## Candidates among crystals that contain oxygen for a set band gap

The target is a band gap of 4.9 eV with a tolerance of 0.2 eV, among 9 crystals that contain oxygen. Calculations use LDA in SIESTA, one candidate at a time.

Each candidate's formation energy is already available from earlier calculations, as shown here.

| candidate | formation energy (eV/atom) |
|---|---|
| WSiGe2O8 (Cmm2) | −2.2429 |
| BaSrTl4O4 (P2/m) | −1.7136 |
| Ca2CuCl2O2 (I4/mmm) | −2.4616 |
| SiSn6O8 (F-43m) | −1.8431 |
| AlInO3 (R-3c) | −2.6761 |
| Mg2SiGeO6 (R3) | −2.9118 |
| Hf2SiGeO8 (I-4m2) | −3.2869 |
| Sc2TaNbO8 (Immm) | −3.5371 |
| Zr3HfO8 (P-42m) | −3.9612 |

Earlier calculations on crystals that contain oxygen show formation energies and band gaps mostly moving in opposite directions: a higher formation energy tends to come with a smaller band gap. The search relies on this. SiSn6O8 is calculated first and gives 1.1 eV. The last result is below the target, so Hf2SiGeO8 follows, whose formation energy of −3.2869 eV/atom is lower. It yields 4.8 eV. With this result, the crystal fits the target of 4.9 eV, and no further candidates are needed. The search took two runs.